We search for the share of S replaced by Se that brings the maximum zone-centre vibration frequency of VCu3S4 (P-43m) to 412.88 cm⁻¹ ± 4.00 cm⁻¹. All runs use PBE in VASP. The available settings are 0, 25, 50, 75 and 100 %. No other settings can be run.

We start at 25 %. The result is 430.61 cm⁻¹. The result exceeds the target. With one point the direction is unknown, so we try 50 %, which gives 424.21 cm⁻¹. A linear estimate from the last two runs puts the target near 94 %. We run at 100 %, the closest setting, and get 335.74 cm⁻¹. The results at 50 % and 100 % bracket the target. We run at 75 % and get 413.60 cm⁻¹. This lies within the tolerance. The search stops here, after four runs. The exact target of 412.88 cm⁻¹ lies at about 75.2 %, by interpolation between runs.